The question is which of 10 crystals of space group P2/m has a volume per atom of 21.8 Å³, within 0.4 Å³. Candidates were calculated one after another with PBEsol using GPAW.

The candidates are listed below together with their known mean atomic mass.

| candidate | mean atomic mass (u) |
|---|---|
| Co2NiAuSn4 | 106.05 |
| Al2Cu | 39.17 |
| SrZrNbPbO6 | 57.49 |
| CuAu3Sn4 | 141.16 |
| VCuBr2F | 58.66 |
| Ni3AuSn4 | 105.99 |
| AuBiTe4 | 152.72 |
| VCuI2F | 77.46 |
| VCuCl2F | 40.88 |
| LuYF6 | 47.23 |

Earlier results for crystals of space group P2/m show that those with a higher mean atomic mass mostly have a larger volume per atom. This relation was used to guide the choice of candidates. The calculation for Ni3AuSn4, taken first, gave 18.0 Å³. A crystal with a higher mean atomic mass was needed after this low value, and CuAu3Sn4, at 141.16 u, was calculated, giving 21.5 Å³. The search was accordingly concluded, this crystal being the one that was looked for.